Finding the biaxial strain in the (0001) plane that gives LiAlO2 (R-3m) a chosen strain normal to the plane

Our question: at what biaxial strain in the (0001) plane does the strain normal to the plane of LiAlO2 (R-3m) reach -0.08 %, within 0.02 %? We answer it with PET-OMat-S calculations in UPET. Keep in mind that we cannot pick any setting we like. Runs exist for -1, -0.5, +0.5 and +1 % and nothing else.

First try: +1 %. This gives -0.18 %. We are too low at the moment. Recall that a crystal that is stretched in a plane usually gets thinner across it. This points us to -0.5 %, which gives 0.07 %. From a straight line through the last two results, we expect the target near +0.40 %. The nearest setting on offer is +0.5 %. There we get -0.08 %. Target met. At +0.5 % the result is -0.08 %. The search took three runs in all.